Searching crystals that contain titanium for a target density of states near the Fermi level

Among 11 crystals that contain titanium, one with a density of states near the Fermi level of 0.617 states/eV per atom is sought, within 0.030 states/eV per atom. The candidates are calculated one by one with PBE in SIESTA. Previously calculated values of the volume per atom are shown below. Each row is one candidate.

```
candidate  structure  volume per atom (Å³)
TiWN2         P4/mmm                 9.996
TiMo7           P2/m                15.849
TiTaCN        P4/mmm                10.469
Ti3NbN4         Cmmm                 9.977
Ti3WSi4         Pmmm                14.739
TiAlAgRu       I-4m2                15.433
Hf3TiC4       P4/mmm                12.114
ZrTiMn          Imma                16.516
TiSiN2          R-3m                 8.751
TiAl           P-3m1                16.979
TiTaGe4         F222                16.539
```

Candidates are chosen with one trend in mind. In earlier results for crystals that contain titanium, those with a larger volume per atom mostly show a higher density of states near the Fermi level.

The first crystal tried is TiWN2, with a density of states near the Fermi level of 0.538 states/eV per atom. The result is below the target. The next candidate should have a larger volume per atom. That is TiTaCN, at 10.469 Å³, which gives 0.350 states/eV per atom. The result for TiTaCN moved away from the target, against the rule of thumb. So the volume per atom is not all that counts. The search goes on. Since the value is too low, Ti3WSi4 is tried next because of its larger volume per atom of 14.739 Å³. Its result is 0.604 states/eV per atom. This matches the target of 0.617 states/eV per atom within the tolerance. The search ends with this crystal.